The following question is considered: at which biaxial strain in the (001) plane is a volume per atom of 11.43 Å³ obtained for ScN (rock salt), within 0.02 Å³? It is answered by calculations with PBE in GPAW 26.7.0. The settings open to calculation are restricted to -2.25, -1.5, -0.75 and 0 %.

The search is begun at -1.5 %, where 11.19 Å³ is obtained. The value obtained so far is too low. Since stretching a crystal usually gives it more volume, the next run is made at -0.75 %, which gives 11.31 Å³.

A straight line drawn through the last two points meets the target at about 0.00 %. The next run is carried out at the nearest available setting, 0 %, with the result 11.44 Å³. The tolerance is thereby met, and no further runs are needed.